At what share of Sr replaced by Ba does the lattice parameter a of Sr2SnO4 (Cmce) reach 5.770 Å, to within 0.008 Å? We answer this with r2SCAN calculations in VASP. Calculations are available only at 0, 25, 50, 75 and 100 %, so the answer has to be one of these settings.

The search opens with a run at 75 %, which gives 5.852 Å. The result lies above the target, and the direction is not yet known, so we add a run at 50 %. It gives 5.814 Å.

A linear estimate based on the last two results gives about 21 %. The closest setting available is 25 %, and there the result is 5.773 Å. This is within the tolerance, so the search ends here.

For reference, the table below gathers all the runs, in the order in which they were made.

| share replaced (%) | a (Å) |
|---|---|
| 75 | 5.852 |
| 50 | 5.814 |
| 25 | 5.773 |